For La2AlGa3Ni2 (Amm2), the biaxial strain in the (010) plane is sought at which the mean nearest-neighbour distance comes to 2.56 Å, with a tolerance of 0.01 Å. The runs are PBEsol calculations performed in VASP. Calculations can be carried out only at -3, -1.5, 0, +1.5 and +3 %.

The search begins at -1.5 %, where the value is 2.59 Å. The current value is too high. It is known that stretching a crystal usually moves its atoms apart. The search therefore moves to -3 %, which yields 2.56 Å. Since this is within the tolerance, the search terminates here, having required two runs.